The question is which of 10 crystals that contain titanium has a degree of spin polarisation near the Fermi level of 100.75 %, within 3.00 %. We calculate the degree of spin polarisation near the Fermi level for one candidate at a time, with PBE in SIESTA 5.4.2. The calculations used structures that had first been relaxed with PBEsol. Each candidate is listed below with its mean atomic mass, which is known in advance.

```
candidate    structure  mean atomic mass (u)
TiVO4            I-4m2                  27.1
TiMnSi2Pb2        C2/m                  95.6
La2TiFeO6        Fm-3m                  47.8
TiTaCu2         P4/mmm                  89.0
TiOF              R-3m                  27.6
Ti2MnFe         P4/mmm                  51.6
BaTi2Sb2S       P4/mmm                  84.8
TiAlBi2O6         Amm2                  58.9
La2TiMnO6        Fm-3m                  47.7
TiCo3       Cu3Au type                  56.2
```

To guide the choice, we rely on a trend seen in earlier results for crystals that contain titanium: where the mean atomic mass is higher, the degree of spin polarisation near the Fermi level is mostly lower.

We start with La2TiMnO6 and obtain a degree of spin polarisation near the Fermi level of 95.49 %. The result is below the target. We therefore choose a candidate with a lower mean atomic mass, namely TiOF (27.6 u), and obtain 99.38 %. Hence this crystal is the one we set out to find, and the search ends.